Target: a density of 3.0 g/cm³ for Ca3Ga (Fm-3m), within 0.1 g/cm³. Setting: pressure. Method: MACE-MPA-0 in MACE 0.3.16. For this, the options are 0, 2, 4 and 6 GPa, with nothing outside that list.

At 0 GPa, the first result is 2.6 g/cm³. The value so far is too low. Since pressure raises the density, the next run uses 4 GPa, which gives 3.0 g/cm³. That falls within tolerance, which finishes the search in two runs.